**A wanted surface energy within a set of films with (10-10) faces**

We have 9 films with (10-10) faces and want one with a surface energy of 1.31 J/m², give or take 0.05 J/m². The surface energy is calculated with PET-OMat-S, using UPET, for one crystal at a time.

The following table gives the mean nearest-neighbour distance for each candidate, as obtained in earlier calculations.

| candidate | crystal structure | film | mean nearest-neighbour distance (Å) |
|---|---|---|---|
| ZrTiN2(10-10) | R-3m | 4.5 Å | 2.0060 |
| RuMoP(10-10) | P-62m | 15.7 Å | 2.3516 |
| Os(10-10) | hcp | 11.8 Å | 2.6677 |
| NbMn(10-10) | R-3m | 4.3 Å | 2.4092 |
| NiCu3Pt2(10-10) | P-3m1 | 4.7 Å | 2.4775 |
| CoPt(10-10) | R-3m | 4.6 Å | 2.4532 |
| Pd(10-10) | hcp | 19.2 Å | 2.7471 |
| PdTe(10-10) | NiAs type | 14.4 Å | 2.7807 |
| Co2Rh(10-10) | CdI2 type | 9.0 Å | 2.4333 |

We can use what is known about films with (10-10) faces. In earlier results, those with a larger mean nearest-neighbour distance mostly had a lower surface energy, and we choose the next candidate accordingly. We begin with Os(10-10), which gives 3.26 J/m². To bring the result down, we pick a crystal with a larger mean nearest-neighbour distance, namely PdTe(10-10) at 2.7807 Å. The calculation gives 0.38 J/m². Fitting a straight line through the last two points, we aim for a mean nearest-neighbour distance of about 2.7442 Å. That leads us to Pd(10-10) (2.7471 Å), which gives 1.28 J/m². This crystal is the one we were looking for, since its result lies within the tolerance of the target.